**Exercise: tuning the volume per atom of Pd (fcc) through the pressure**

Problem: at which pressure does the volume per atom of Pd (fcc) reach 14.535 Å³, within 0.020 Å³? We answer this with calculations using r2SCAN in VASP. The calculations are limited to the settings 0, 1.5, 3, 4.5 and 6 GPa.

We begin at 0 GPa. The result is 14.962 Å³. The value so far is too high. We know that pressure lowers the volume per atom. This tells us which side to search. The next setting is 3 GPa, and it gives 14.732 Å³.

The linear estimate is 5.6 GPa. Of the available settings, 6 GPa is nearest. It yields 14.525 Å³. That is close enough to 14.535 Å³. No further run is needed.